**Matching a required Young's modulus within crystals that contain carbon**

This entry records a search among 12 crystals that contain carbon for one with a Young's modulus of 178 GPa, within 10 GPa. Candidates are calculated one after another with PET-OMAD-S, using UPET.

Each candidate's formation energy is already known from earlier work and is given in the table below.

| candidate | formation energy (eV/atom) |
|---|---|
| NbSnC2 (R3m) | 0.54 |
| HfNbC2 (P-6m2) | −0.22 |
| Nb4VC5 (R-3m) | −0.58 |
| ZrHf4C5 (R-3m) | −0.99 |
| TaW2CN2 (Amm2) | −0.52 |
| Hf2TiC3 (I4/mmm) | −0.94 |
| TiNb2CN2 (P3m1) | −1.22 |
| SiPb2C (P-4m2) | 1.10 |
| ScNbCS (R3m) | −1.17 |
| Hf3Si5C8 (P-4) | −0.05 |
| Hf5CN4 (I4/m) | −1.80 |
| Hf2Ta2NbC5 (Imm2) | −0.85 |

Among crystals that contain carbon, a higher formation energy has mostly gone with a lower Young's modulus in earlier results. The search uses this to pick the next candidate. The search starts with TiNb2CN2, which gives 360 GPa. Too high, so Hf3Si5C8 is chosen next for its higher formation energy of −0.05 eV/atom. Its result is 175 GPa. This is the crystal being sought, so the search ends here.